## Matching a required heat capacity at 300 K within crystals that contain rhodium

Which of 13 crystals that contain rhodium has a heat capacity at 300 K of 24.7 J/(K·mol of atoms), within 0.1 J/(K·mol of atoms)? Heat capacity at 300 K is calculated for one candidate at a time with PBEsol in VASP.

For each candidate, the mean nearest-neighbour distance from earlier calculations is listed below.

<table>
<tr><th>candidate</th><th>mean nearest-neighbour distance (Å)</th></tr>
<tr><td>LiIn2Rh (Heusler)</td><td>2.783</td></tr>
<tr><td>Au3Rh (Cu3Au type)</td><td>2.833</td></tr>
<tr><td>Ag3Rh (Cu3Au type)</td><td>2.815</td></tr>
<tr><td>PtRhSi (half-Heusler)</td><td>2.426</td></tr>
<tr><td>ScAlRh2 (P4/mmm)</td><td>2.666</td></tr>
<tr><td>GaRh (CsCl type)</td><td>2.594</td></tr>
<tr><td>NiRh3 (P-6m2)</td><td>2.572</td></tr>
<tr><td>InRh (CsCl type)</td><td>2.763</td></tr>
<tr><td>Al4Rh3Ir (Im-3m)</td><td>2.578</td></tr>
<tr><td>CaRh2Si2 (I4/mmm)</td><td>2.523</td></tr>
<tr><td>Mg2AgRh (Heusler)</td><td>2.743</td></tr>
<tr><td>Al4Ni3Rh (Im-3m)</td><td>2.511</td></tr>
<tr><td>NbRhIr2 (P4/mmm)</td><td>2.734</td></tr>
</table>

In earlier results for crystals that contain rhodium, mean nearest-neighbour distance and heat capacity at 300 K mostly rise together: a larger mean nearest-neighbour distance means a higher heat capacity at 300 K. This informs which candidate is tried.

PtRhSi is calculated first. Result: 22.8 J/(K·mol of atoms).

This is too low, so a crystal with a larger mean nearest-neighbour distance is next: ScAlRh2, with 2.666 Å. It gives 23.3 J/(K·mol of atoms).

The value is too low. Au3Rh, whose mean nearest-neighbour distance is larger at 2.833 Å, is calculated next and gives 25.6 J/(K·mol of atoms).

A straight line through the last two results puts the target at a mean nearest-neighbour distance of about 2.768 Å. Of the candidates left, InRh comes nearest, at 2.763 Å, and it gives 24.9 J/(K·mol of atoms).

Fitting a straight line to the last two points gives a mean nearest-neighbour distance of about 2.743 Å. Mg2AgRh, at 2.743 Å, is the nearest match left. It yields 24.0 J/(K·mol of atoms).

Status: no match. Expected mean nearest-neighbour distance range, from the results so far and the search rule: 2.743 Å to 2.763 Å. Untried candidates in that range: none. Closest result: InRh, with 24.9 J/(K·mol of atoms).